The aim is to determine at which pressure the mean nearest-neighbour distance of CdSe (zinc blende) reaches 2.6086 Å, within 0.0030 Å. This is addressed with calculations at the r2SCAN level in GPAW 26.7.0. Calculations are available only at 0, 1.5, 3 and 4.5 GPa.

The search begins at 1.5 GPa, where the result is 2.6289 Å.

Because pressure usually brings the atoms closer together, a value that is too high points to 4.5 GPa as the next setting. This run gives 2.5891 Å.

The last two results, joined by a straight line, point to about 3.0 GPa. The nearest available setting is used, at 3 GPa, and gives 2.6079 Å.

This satisfies the tolerance. The search therefore ends, having required three runs in total.

All runs are listed in the following table in the order of their execution.

| pressure (GPa) | mean nearest-neighbour distance (Å) |
|---|---|
| 1.5 | 2.6289 |
| 4.5 | 2.5891 |
| 3 | 2.6079 |